The aim was to find, among 13 crystals of two elements, a crystal whose minimum direct gap is 0.8 eV to within 0.1 eV. Each candidate was calculated separately using AM05 in SIESTA 5.4.2. Listed here is the formation energy of each candidate, as obtained in earlier calculations.

| candidate | formation energy (eV/atom) |
|---|---|
| HfO2 (P4_2/nmc) | -3.5645 |
| AlN (P6_3/mmc) | -1.4066 |
| La2O3 (R-3) | -3.3507 |
| SiC (R-3m) | 0.0839 |
| SiO2 (P6_222) | -2.7543 |
| Al4C3 (R-3m) | -0.0200 |
| MgSe (zinc blende) | -1.2110 |
| SiO2 (rutile) | -2.7550 |
| CdTe (wurtzite) | -0.3554 |
| KS (P-62m) | -1.0304 |
| ZnO (rock salt) | -1.4256 |
| NaS (P-62m) | -0.8634 |
| HfO2 (Pca2_1) | -3.5874 |

The choice of the next candidate is guided by earlier results for crystals of two elements, in which a higher formation energy mostly coincided with a smaller minimum direct gap.

The first candidate is HfO2 (P4_2/nmc), with a calculated minimum direct gap of 4.7 eV. That is too high, so the next candidate should have a higher formation energy: CdTe, at -0.3554 eV/atom. It gave 0.8 eV. This crystal is therefore the one that was sought.